Among 9 crystals that contain antimony, a crystal with a density of states near the Fermi level of 0.21 states/eV per atom, within 0.01 states/eV per atom, was sought. Candidates were calculated one after another with PBE+D3 in VASP.

The known values of mean atomic mass for the candidates were:

| candidate | mean atomic mass (u) |
|---|---|
| SbO2 (I4_1/amd) | 51 |
| Cu6SnSb (Pmm2) | 78 |
| Ga3SbAsP (P3m1) | 73 |
| NaSb (P4/mmm) | 72 |
| SbO2 (fluorite) | 51 |
| AlIn2SbN2 (Imm2) | 68 |
| Ga2SbN (P3m1) | 69 |
| SbO2 (rutile) | 51 |
| LaSb (rock salt) | 130 |

For crystals that contain antimony, earlier results showed that the density of states near the Fermi level was mostly lower where the mean atomic mass was higher. The search made use of this.

SbO2 (I4_1/amd) was calculated first and gave 0.23 states/eV per atom.

A result that high called for a higher mean atomic mass. The next candidate, Ga2SbN, with a mean atomic mass of 69 u, gave 0.35 states/eV per atom.

With Ga2SbN, the result went the wrong way despite the rule of thumb, which showed that the mean atomic mass alone did not settle the matter. The search was continued. Since the value was above the target, the search moved to a higher mean atomic mass with Cu6SnSb, at 78 u, which gave 0.21 states/eV per atom.

With this result, the crystal that had been sought was found after three runs.